## Finding the strain along [110] under uniaxial stress that gives Ga2CuAgSe4 (I-4) the mean nearest-neighbour distance we want

Which strain along [110] under uniaxial stress gives Ga2CuAgSe4 (I-4) a mean nearest-neighbour distance of 2.4208 Å, to within 0.0005 Å? We find out by calculating with PBEsol in VASP. The runs are limited to -2.25, -1.5, -0.75 and 0 %, and nothing in between.

We begin with 0 %, which gives 2.4310 Å. Right now we are too high. Here the physics helps: stretching a crystal usually moves its atoms apart. That points us to -1.5 %, which gives 2.4242 Å.

A straight line through the last two runs hits the target at about -2.25 %. The nearest setting we can use is -2.25 %, and it gives 2.4209 Å. This one lands close enough to 2.4208 Å, inside the tolerance, and the search ends.